We sought the biaxial strain in the (010) plane at which the density of FeWSn2 (P2_1) reaches 10.861 g/cm³ to within 0.020 g/cm³, using PET-OMat-S calculations in UPET. Runs are available at 0, +0.8, +1.6 and +2.4 % and at no other settings.

The first run was performed at +1.6 % and gave 10.704 g/cm³.

The value obtained so far was too low. Since stretching a crystal usually lowers its density, the next run used 0 %, which gave 10.902 g/cm³.

Since the target falls between the values obtained at 0 % and +1.6 %, we chose +0.8 %, which lies between them, and obtained 10.805 g/cm³.

No setting met the tolerance. The target of 10.861 g/cm³ lies between the results for 0 % and +0.8 %, which are neighbouring settings, but neither result is close enough. The nearer of the two is 0 %, with 10.902 g/cm³, and linear interpolation between them places the target at about +0.34 %.